At which strain along [111] under uniaxial stress does the volume per atom of V4Ni4Si3Sn (P-43m) come to 14.533 Å³, within 0.007 Å³? This question is answered here with PBE calculations in VASP. Only the settings -2.4, -1.6, -0.8 and 0 % were available for the runs.

At -2.4 %, the first calculation gives 14.387 Å³.

It is known that stretching a crystal usually gives it more volume. As the current value was too low, this pointed towards -1.6 %, and that run returned 14.435 Å³.

From a linear estimate based on the last two runs, the target should be reached at about +0.03 %. Running at the nearest available setting, 0 %, gives 14.532 Å³.

As this falls within the allowed deviation from 14.533 Å³, the search stopped here, having taken three runs in total.